The question here is at which biaxial strain in the (010) plane the mean nearest-neighbour distance of Mo2TeS3 (Imm2) reaches 2.465 Å, to within 0.001 Å. We answer it with PBE+D3(BJ) calculations in VASP. Only a fixed set of settings is available for the runs, namely 0, +0.75, +1.5 and +2.25 %.

A first run at 0 % returns 2.451 Å. The result so far is too low. Since stretching a crystal usually moves its atoms apart, the next setting should lie on the side that corrects this, so we ran +0.75 %, which gave 2.455 Å. A linear estimate from the last two runs puts the target at roughly +2.62 %. The nearest setting available is +2.25 %, and the run there yields 2.465 Å. That is close enough to the target of 2.465 Å, and no further runs were needed. In total the search took three runs.